Goal: find the biaxial strain in the (100) plane at which the density of SiGeSn (Imm2) reaches 4.665 g/cm³, within 0.007 g/cm³. Calculations with GFN1-xTB in tblite 0.8.0 answer this. We can run at -1.6, -0.8, 0, +0.8 and +1.6 %, nothing in between.

The first run, at +1.6 %, gives 4.646 g/cm³. Current result too low, and stretching a crystal usually lowers its density, so the search moves to 0 %. Result: 4.719 g/cm³. With the target between the values at 0 % and +1.6 %, the run at +0.8 % gives 4.680 g/cm³. Neither +0.8 % nor +1.6 % is within the tolerance, although 4.665 g/cm³ falls between their results and no available setting lies between them. Best: +0.8 %, 4.680 g/cm³. Interpolating linearly gives about +1.15 %.

Runs described so far, listed in the order made:

| strain (%) | density (g/cm³) |
|---|---|
| 1.6 | 4.646 |
| 0 | 4.719 |
| 0.8 | 4.680 |